Screening of crystals of four elements by effective hole mass

Search over 9 crystals of four elements. Target effective hole mass: 0.501 mₑ within 0.050 mₑ. Each candidate is a separate PBEsol calculation in FLEUR MaX-R8.1. Structures come from an earlier relaxation with PBE.

Table of minimum direct gaps, one per candidate, from earlier calculations:

```json
[
  {"candidate": "Ti2SnPbO6", "structure": "P4/mmm", "minimum direct gap (eV)": 1.289},
  {"candidate": "K2TaNbO6", "structure": "P4mm", "minimum direct gap (eV)": 2.357},
  {"candidate": "CsLi6BiO6", "structure": "R-3m", "minimum direct gap (eV)": 1.438},
  {"candidate": "NaBiSeS", "structure": "I4_1md", "minimum direct gap (eV)": 0.833},
  {"candidate": "Cs2LiLaI6", "structure": "Fm-3m", "minimum direct gap (eV)": 2.955},
  {"candidate": "Sc3Al3Ga2N8", "structure": "P3m1", "minimum direct gap (eV)": 2.557},
  {"candidate": "ScAl2InN4", "structure": "P3m1", "minimum direct gap (eV)": 1.574},
  {"candidate": "AlGaAg2Se4", "structure": "I-4", "minimum direct gap (eV)": 0.541},
  {"candidate": "ScAlGaN3", "structure": "Imm2", "minimum direct gap (eV)": 1.986}
]
```

Earlier results for crystals of four elements show a trend. Those with a larger minimum direct gap mostly have a larger effective hole mass. This guides the choice of the next candidate.

Candidate 1 is Cs2LiLaI6. The calculated effective hole mass is 1.045 mₑ.

That is too high. Next comes a crystal with a smaller minimum direct gap: ScAlGaN3, at 1.986 eV. It gives 0.481 mₑ.

This crystal fits. The search is complete after two runs.